For NaNbO3 (R3c), the aim is a minimum direct gap of 2.558 eV within 0.008 eV. The biaxial strain in the (0001) plane is varied, and each setting is calculated with PBEsol in VASP. The available settings for this search are 0, +0.8, +1.6 and +2.4 %, so the answer has to be taken from these alone.

The initial setting is 0 %, and it gives 2.663 eV. With the first run at the extreme setting and its value too high, there is no room to move outward. The search proceeds with +0.8 % and obtains 2.621 eV.

That moved in the right direction, though not far enough. Continuing to +1.6 % gives 2.582 eV. Drawing a straight line through the two most recent points gives roughly +2.09 % for the target. The closest setting we can use is +2.4 %, and it yields 2.544 eV. Between +1.6 % and +2.4 % the result passes the target of 2.558 eV, but neither of these neighbouring settings lands within the tolerance. The best available result is 2.544 eV, from +2.4 %. Linear interpolation places the target at roughly +2.11 %.

The runs are gathered below in the order they were performed.

| strain (%) | minimum direct gap (eV) |
|---|---|
| 0 | 2.663 |
| 0.8 | 2.621 |
| 1.6 | 2.582 |
| 2.4 | 2.544 |